Screening crystals that contain hafnium for a target effective hole mass

Goal: find which of 13 crystals that contain hafnium has an effective hole mass of 1.439 mₑ, within 0.080 mₑ. We calculate the effective hole mass one candidate at a time with PBEsol in VASP 6.6.1.

Earlier calculations supply the band gap of the candidates. They appear in the following table.

<table>
<tr><th>candidate</th><th>band gap (eV)</th></tr>
<tr><td>HfSnS4 (P2_1)</td><td>0.784</td></tr>
<tr><td>Sr3HfTi2O9 (P4/mmm)</td><td>1.773</td></tr>
<tr><td>Hf2SnPb3O9 (P3m1)</td><td>2.966</td></tr>
<tr><td>HfSi2GeO8 (Pm)</td><td>1.935</td></tr>
<tr><td>Hf2SiGeO8 (C2/m)</td><td>1.585</td></tr>
<tr><td>Ba4Zr3HfS12 (P-1)</td><td>0.956</td></tr>
<tr><td>HfNiGe (half-Heusler)</td><td>0.588</td></tr>
<tr><td>HfSiO4 (I-4m2)</td><td>4.053</td></tr>
<tr><td>Ca3Zr2HfN6 (C2/m)</td><td>0.371</td></tr>
<tr><td>Hf4CoIr3Sb4 (P-43m)</td><td>1.207</td></tr>
<tr><td>ZrHfTiSiO8 (I-4)</td><td>3.147</td></tr>
<tr><td>HfSi2PbO8 (I-4m2)</td><td>1.360</td></tr>
<tr><td>HfO2 (P4_2/mnm)</td><td>3.886</td></tr>
</table>

For crystals that contain hafnium, earlier results link a larger band gap to a larger effective hole mass in most cases. That guides which candidate comes next. Starting candidate HfSnS4. Result: 1.129 mₑ. Below target, so a larger band gap is next: Ba4Zr3HfS12 (0.956 eV) gives 0.342 mₑ. Ba4Zr3HfS12 goes the wrong way despite its band gap. The band gap alone does not decide the outcome, and the search goes on. We need a higher value and turn to HfSi2GeO8, with a larger band gap of 1.935 eV. It returns 1.583 mₑ. From the last two results, a straight line places the target at a band gap of about 1.821 eV. Sr3HfTi2O9, with 1.773 eV, lies closest and yields 1.401 mₑ. The result meets the target of 1.439 mₑ, so this crystal is the answer.